At which biaxial strain in the (0001) plane does the volume per atom of Pt3TeSe5 (P3m1) reach 22.07 Å³, within 0.01 Å³? Calculations with rev-vdW-DF2 in CP2K 2026.2 answer this. The choice of setting is restricted to 0, +0.8, +1.6 and +2.4 %.

Starting at 0 % gives 22.03 Å³.

The current value is too low. It is known that stretching a crystal usually gives it more volume, so the search moves to +0.8 % and obtains 22.07 Å³. This meets the target within the tolerance, and no further runs are needed.